**Adjusting strain along [001] under uniaxial stress to reach a chosen band gap in Li2O (antifluorite)**

Aim of this series: the strain along [001] under uniaxial stress giving Li2O (antifluorite) a band gap of 5.19 eV within 0.01 eV, found from runs with BEEF-vdW in VASP. Runs were possible only at 0, +1.5, +3 and +4.5 %.

A first calculation at 0 % gave 5.25 eV. The first run had used a setting at one end of the range, and its result was too high. Only settings on one side were left, so +3 % came next. It gave 5.13 eV. Fitting a straight line to the last two runs gave about +1.5 %. The closest setting on hand, +1.5 %, was run next and gave 5.19 eV. That met the target within the tolerance. The search was closed after three runs.